This search fixes the strain along [11-20] under uniaxial stress for which TiSnS4 (P3m1) reaches a volume per atom of 20.46 Å³, give or take 0.01 Å³. Calculations: SevenNet-0+D3(BJ), SevenNet 0.13.0. The only settings we can calculate are -2.25, -1.5, -0.75 and 0 %.

First run at 0 %: 20.54 Å³. The value so far is too high. Since stretching a crystal usually gives it more volume, the next run moves to -0.75 %, which gives 20.46 Å³. This meets the target of 20.46 Å³, so no further runs are needed.